### Target band gap for ZrHfTi2O8 (Pmm2) through adjustment of the strain along [001] under uniaxial stress

The target is a band gap of 2.11 eV for ZrHfTi2O8 (Pmm2), with a tolerance of 0.01 eV. We vary the strain along [001] under uniaxial stress and calculate each setting with PBEsol in the unnamed plane-wave code. Only the settings 0, +1.2, +2.4 and +3.6 % can be computed, and the search is restricted to these values.

We start at 0 % and obtain 2.06 eV. Since the first run, at the very edge of the range, fell short of the target, the search could only move one way. The run at +2.4 % followed and returned 2.16 eV.

A straight line through the last two runs reaches the target at about +1.2 %. The nearest available setting is +1.2 %, which gives 2.11 eV. This is within the tolerance, so the search ends here.